Which strain along [001] under uniaxial stress brings the volume per atom of Ir (fcc) to 14.08 Å³, within 0.01 Å³, was established by successive PBEsol calculations with VASP. Only the settings 0, +1.2, +2.4 and +3.6 % can be examined, as the runs are restricted to these values.

The first calculation, at +1.2 %, gives 14.16 Å³.

Because stretching a crystal usually gives it more volume, a result that is too high points to the side of the range where 0 % lies, and the run at that setting gave 14.08 Å³.

This lies within the tolerance, and the search ended there.